Goal: a maximum atomic spin moment of 3.63 μB, within 0.04 μB, among 12 films with (110) faces that contain rhodium. The maximum atomic spin moment comes from PBEsol calculations in GPAW, one candidate at a time. Earlier calculations provide the density of states near the Fermi level for all candidates, listed here.

```
candidate,crystal structure,film,DOS within 0.2 eV of the Fermi level (states/eV per atom)
Zr2Fe3Rh5(110),–,"10 Å, Zr at the surface",1.029
Ti5Al3Rh2(110),–,"10 Å, Rh at the surface",1.030
In2Fe3Rh5(110),–,"10 Å, In at the surface",0.719
Mn2Fe3Rh5(110),–,"10 Å, Mn at the surface",1.034
MnFeRh2(110),–,"8 Å, Fe at the surface",1.058
MnRh2Ge(110),Heusler,8.5 Å,0.595
Fe2CoRh(110),Heusler,6.1 Å,0.777
TiFeRh2(110),–,"8 Å, Ti at the surface",1.022
MnRh2Re(110),–,"8 Å, Re at the surface",1.239
FeRh2(110),–,"8 Å, Fe at the surface",1.285
MnRh2Sn(110),Heusler,8.8 Å,0.596
MnRh(110),CsCl type,16.9 Å,0.925
```

For films with (110) faces that contain rhodium, those whose density of states near the Fermi level is higher have mostly had a maximum atomic spin moment that is smaller, according to earlier results. That guides which candidate comes next. First candidate: TiFeRh2(110), with a maximum atomic spin moment of 2.92 μB. Since the value is too low, a lower density of states near the Fermi level is needed. MnRh(110) has 0.925 states/eV per atom and gives 3.62 μB. So this is the crystal that fits the target of 3.63 μB. The search ends after two runs.